## Picking a crystal by electron affinity from among films that contain sodium

Among 11 films that contain sodium, we are looking for one with an electron affinity of 1.7 eV, within 0.1 eV. We compute the electron affinity for one crystal after another, using PBEsol in SIESTA 5.4.2. We start from what earlier calculations tell us about the band gap of each candidate:

| candidate | crystal structure | film | band gap (eV) |
|---|---|---|---|
| Cs2NaScI6(110) | Fm-3m | 12.6 Å | 2.0 |
| Na2ClF(110) | P4/mmm | 8.0 Å | 5.2 |
| NaInI2(010) | – | 12 Å, Na at the surface | 1.4 |
| K2Na3Cl5(100) | I4/mmm | 8.4 Å | 4.6 |
| Na2SO4(010) | Fddd | 7.3 Å | 4.4 |
| NaIO4(001) | I4_1/a | 5.9 Å | 1.9 |
| NaLi9O5(311) | – | 14 Å, Na at the surface | 1.8 |
| NaF(001) | rock salt | 9.3 Å | 6.1 |
| NaClO4(001) | Cmcm | 7.1 Å | 5.8 |
| NaScTeS(11-20) | R3m | 6.0 Å | 0.9 |
| Na2Se3(110) | Cmc2_1 | 17.3 Å | 0.7 |

To choose the next candidate, we lean on earlier results for films that contain sodium, which show that those with a larger band gap mostly have a smaller electron affinity.

We start with Cs2NaScI6(110), and its electron affinity comes out as 3.5 eV.

The result exceeds the target. The next choice, Na2SO4(010), has a larger band gap of 4.4 eV and gives 1.7 eV.

That matches the target of 1.7 eV, and we can stop after two runs.